Our question: which of 12 crystals of four elements has a band gap of 4.131 eV, within 0.200 eV? We calculate the band gap for one candidate at a time, with optB88-vdW in CP2K. Keep in mind where the structures come from. They were relaxed earlier with r2SCAN.

We already know the mean atomic mass for every candidate. Here it is:

```json
[
  {"candidate": "Zr3Hf4IrSi8 (Pm)", "mean atomic mass (u)": 88},
  {"candidate": "Cs2Ca2Br3Cl3 (Pmm2)", "mean atomic mass (u)": 69},
  {"candidate": "AlGa2SbAs2 (I-4m2)", "mean atomic mass (u)": 73},
  {"candidate": "Ba2ZrTiO6 (P4/mmm)", "mean atomic mass (u)": 51},
  {"candidate": "Ti3W2MoSi3 (I4mm)", "mean atomic mass (u)": 77},
  {"candidate": "NaCNO (R3m)", "mean atomic mass (u)": 16},
  {"candidate": "NbGaCS (R3m)", "mean atomic mass (u)": 52},
  {"candidate": "TiSiGeO6 (P2)", "mean atomic mass (u)": 27},
  {"candidate": "YSc4GaN6 (Cmmm)", "mean atomic mass (u)": 35},
  {"candidate": "Li2MoGeO6 (R-3)", "mean atomic mass (u)": 28},
  {"candidate": "Al2GaInO6 (R3)", "mean atomic mass (u)": 33},
  {"candidate": "Hf3Ti3Mo2N4 (C2)", "mean atomic mass (u)": 77}
]
```

We can use a trend seen in crystals of four elements. Those with a higher mean atomic mass mostly have a smaller band gap.

Candidate one is Ti3W2MoSi3, with a result of 0.000 eV.

Since the value is too low, a crystal with a lower mean atomic mass is chosen next. This is TiSiGeO6, with 27 u, and it gives 4.172 eV.

This crystal is the one we were looking for.